The task is to find a crystal with a density of 5.364 g/cm³ among 11 crystals that contain oxygen. A result within 0.100 g/cm³ counts. We run PET-OMat-S in UPET, one candidate at a time.

To guide the choice, we use the mean atomic mass. It is known for all candidates, as listed below.

```
candidate                  mean atomic mass (u)
Ta2NbPO10 (Cm)                            46.13
Zn2Al2O5 (P6_3/mmc)                       29.41
Ru3O4 (Fd-3m)                             52.46
InCuO2 (P3m1)                             52.59
ZnNiO2 (R-3m)                             39.02
SrFeSnAsO6 (R3)                           43.31
ZrHf3O8 (Pmmm)                            62.89
CaMnO2 (R-3m)                             31.75
CaZnCd2O4 (P3m1)                          49.28
ScAlO3 (cubic perovskite)                 23.99
KTi2AlO6 (P4/mmm)                         25.78
```

For crystals that contain oxygen, past results show a trend. When the mean atomic mass is higher, the density is mostly higher as well. We let this guide the search.

We begin with ScAlO3. Its calculated density is 4.111 g/cm³. With the result below the target, the search moved to CaMnO2, whose mean atomic mass is higher at 31.75 u, and obtained 4.159 g/cm³. Since the value is too low, a crystal with a higher mean atomic mass is chosen next. This is SrFeSnAsO6, with 43.31 u, and it gives 5.342 g/cm³. That is our crystal. In total we made three runs.